# Tuning the mean nearest-neighbour distance of Zn3BiP (Pmm2) by biaxial strain in the (001) plane

Aim: find the biaxial strain in the (001) plane at which Zn3BiP (Pmm2) has a mean nearest-neighbour distance of 2.514 Å, within 0.001 Å. The runs use PBEsol in GPAW. Runs can only be done at 0, +0.8, +1.6 and +2.4 %. Nothing in between is available.

The first run, at +2.4 %, gives 2.519 Å. Current result too high. Physically, stretching a crystal usually moves its atoms apart. That points towards +0.8 %, which returns 2.510 Å.

On a straight line through the last two results, the target would lie at about +1.51 %. The nearest setting to hand is +1.6 %. It gives 2.514 Å. This meets the target of 2.514 Å to within the tolerance, and the search ends.